# Finding the pressure at which InGaZnO4 (R3m) reaches a target lattice thermal conductivity at 300 K

The question is at which pressure the lattice thermal conductivity at 300 K of InGaZnO4 (R3m) reaches 23.50 W/(m K), within 0.20 W/(m K). We answer it with PBEsol calculations in the unnamed code. Only 0, 2.5, 5 and 10 GPa are possible settings for a run here.

The first calculation is at 10 GPa, and it gives 24.14 W/(m K). The first run used an end of the available range and gave a value above the target. Only settings on one side remain, so 2.5 GPa is run next. It gives 22.32 W/(m K).

A linear estimate through the last two runs points to about 7.4 GPa. We run the nearest setting, 5 GPa, and obtain 23.39 W/(m K). This is close enough to 23.50 W/(m K), within the tolerance. The search ends after three runs.